Calculations with PBE in VASP were run for MnFeNi5Pd (Amm2) to find the biaxial strain in the (001) plane giving a volume per atom of 11.58 Å³, within 0.03 Å³. Calculations were possible only at -3, -1.5, 0, +1.5 and +3 %, so the search was restricted to these settings.

At 0 %, the first calculation gave 11.90 Å³.

The next setting followed from physics: stretching a crystal usually gives it more volume. As the value was too high, we ran −1.5 %, which gave 11.74 Å³.

A linear estimate from the last two runs put the target at about −3.0 %, so we ran at −3 %, the closest setting available. It gave 11.56 Å³.

This was close enough to the target, and we stopped the search at that point.